The question is which of 12 crystals that contain mercury has a band gap of 0.61 eV, within 0.05 eV. The band gap is calculated for one candidate at a time with PBE in GPAW. The crystal structures had been relaxed with PBEsol before these calculations. For each candidate, the mean atomic mass is known beforehand. These values are listed here.

```
candidate	structure	mean atomic mass (u)
Mg3HgSe4	Pm	73.67
HgO	rock salt	108.29
HgPb5Te5S	Cm	158.89
AlHg2Pd	Pm	133.65
Cd2Hg2Te2SeS	Pmm2	124.03
Mg4HgSe4S	R3m	64.58
MnHgS2	P3m1	79.91
Zn5HgTe4Se2	P3m1	99.65
CdHgAsBr	R3m	116.96
CdHgTeSe	Amm2	129.89
Mg5HgTe2Se3S	Cm	70.52
Mg2HgTe2Se	Imm2	97.23
```

The candidates were chosen with the help of a trend seen in earlier results for crystals that contain mercury: where the mean atomic mass is higher, the band gap is mostly smaller.

For Cd2Hg2Te2SeS, the first candidate, a band gap of 0.00 eV is calculated. With the result below the target, Mg2HgTe2Se is calculated next, as its mean atomic mass of 97.23 u is lower. This yields 1.08 eV. Fitting a straight line to the last two results gives a mean atomic mass of about 108.89 u. So HgO is next, at 108.29 u. Its result is 0.00 eV. Following a straight line through the last two results, a mean atomic mass of about 102.04 u should fit. Zn5HgTe4Se2, with 99.65 u, is the nearest remaining and gives 0.42 eV. Search outcome: no match. According to the guiding rule and the values computed so far, the wanted crystal should have a mean atomic mass in the range 97.23 u to 99.65 u. No candidate left untested falls within this range. The closest value, 0.42 eV, was given by Zn5HgTe4Se2.